Tuning the mean nearest-neighbour distance of MnSe (NiAs type) through the biaxial strain in the (0001) plane

The aim of this part of the work was to locate the biaxial strain in the (0001) plane for which the mean nearest-neighbour distance of MnSe (NiAs type) equals 2.693 Å within a tolerance of 0.004 Å. The calculations were carried out with PET-OMat-S in UPET. Since runs are possible only at -2, -1, 0, +1 and +2 %, the answer is restricted to these values.

The first calculation, at 0 %, gives 2.676 Å.
It is known that stretching a crystal usually moves its atoms apart. As the current result was too low, this pointed to +2 % as the next setting, and the run there gave 2.711 Å.
From a linear estimate through the previous two runs, the target should lie at about +1.0 %. The closest setting that can be used is +1 %, and it gives 2.694 Å.
This value lies within the tolerance, so the search was complete after three runs.

The runs described above are summarized in the following table in the sequence in which they were made.

```
strain (%)  mean nearest-neighbour distance (Å)
0                                         2.676
2                                         2.711
1                                         2.694
```